This section determines the share of In replaced by Al required for In6AsP5 (R3) to reach a formation energy of -0.592 eV/atom within 0.020 eV/atom. All runs were performed in VASP at the PBE level. The runs are restricted to the settings 0, 16.7, 50, 83.3 and 100 %.

The first run, at 0 %, gave -0.227 eV/atom. The first run was made at the extreme end of the available settings, and its result was too high. Only settings on one side therefore remain, and 50 % was taken next. It gave -0.401 eV/atom. The last step went in the right direction but not far enough, so the next run was made further on, at 100 %. It gave -0.600 eV/atom. This lies within the tolerance, and the search was completed. An exact value of -0.592 eV/atom would be expected at approximately 98.0 %, by interpolation between the runs.